Crystals of space group I4/mcm that contain oxygen screened by lattice parameter a

The question was which of 13 crystals of space group I4/mcm that contain oxygen had a lattice parameter a of 5.7333 Å, within 0.0200 Å. It was answered by PET-OMAD-S calculations in UPET 0.3.1, one candidate after another.

The mean atomic mass of every candidate was already known and is listed below.

```
candidate  mean atomic mass (u)
TiZnO3                       32
BaZrO3                       55
CaTiO3                       27
SrBiNO2                      69
SrHfO3                       63
SrZrO3                       45
SrTiO3                       37
BaPbO3                       79
ScAlO3                       24
SrSnO3                       51
LaAlO3                       43
PbTiO3                       61
CdTiO3                       42
```

In earlier results for crystals of space group I4/mcm that contain oxygen, those with a higher mean atomic mass mostly also had a larger lattice parameter a, and this trend guided the search.

First, BaZrO3 was calculated, giving 5.9069 Å. The value exceeded the target, so the search moved to a lower mean atomic mass, taking SrZrO3 (45 u). It gave 5.7344 Å. The value was within the tolerance, so this crystal was taken as the result of the search.